**Biaxial strain in the (10-10) plane and the density of AlAgO2 (R-3m)**

For AlAgO2 (R-3m), the biaxial strain in the (10-10) plane is varied until the density reaches 6.070 g/cm³, within 0.010 g/cm³. Each value comes from TM in VASP. Settings available for runs: 0, +0.8, +1.6 and +2.4 %. Intermediate values are not covered.

A first run at +0.8 % yields 6.222 g/cm³. The value so far is too high. Since stretching a crystal usually lowers its density, the next setting is +2.4 %, which gives 6.074 g/cm³. That is close enough to the target of 6.070 g/cm³, and no further runs are needed.